The question here is simple: which biaxial strain in the (001) plane gives TiNbCu4 (Amm2) a density of 8.15 g/cm³, to within 0.01 g/cm³? We answer it step by step with r2SCAN calculations in VASP 6.6.1. Runs are possible at -1, -0.5, 0, +0.5 and +1 %, and at no other settings in between or beyond these.

At 0 %, the first run comes out at 8.11 g/cm³. So far the value is too low. Since stretching a crystal usually lowers its density, the next setting to try is -1 %, which gives 8.18 g/cm³. A straight line through the last two runs reaches the target at about -0.57 %. The nearest setting available is -0.5 %, which gives 8.15 g/cm³. That meets the target: at -0.5 % the value is 8.15 g/cm³.